We have 12 crystals of space group Cm and want the one whose band gap is 2.945 eV, give or take 0.090 eV. Each candidate is calculated separately with r2SCAN in VASP 6.6.1. The table below gives the known mean atomic mass of each candidate.

| candidate | mean atomic mass (u) |
|---|---|
| AlGa3As3P | 61.49 |
| WMo2C3 | 68.63 |
| Ta5NbC3 | 114.85 |
| Ta3NbO10 | 56.84 |
| Ti2FeRuO6 | 34.86 |
| Mg3HgSe2S2 | 61.95 |
| GaIn3As2P2 | 78.25 |
| Nb2SnPb3O9 | 71.34 |
| GaIn3Te3Se | 109.49 |
| Zn2Al3GaO8 | 29.24 |
| Al3In3As5P | 69.25 |
| Ga4Bi2AsP | 100.34 |

What helps in picking candidates is that, for crystals of space group Cm, earlier results mostly pair a higher mean atomic mass with a smaller band gap.

1. First up is Ti2FeRuO6, with a band gap of 0.000 eV.
2. That is too low, so the next candidate should have a lower mean atomic mass: Zn2Al3GaO8, with 29.24 u. It gives 2.934 eV.

So this crystal is the one, found after two runs.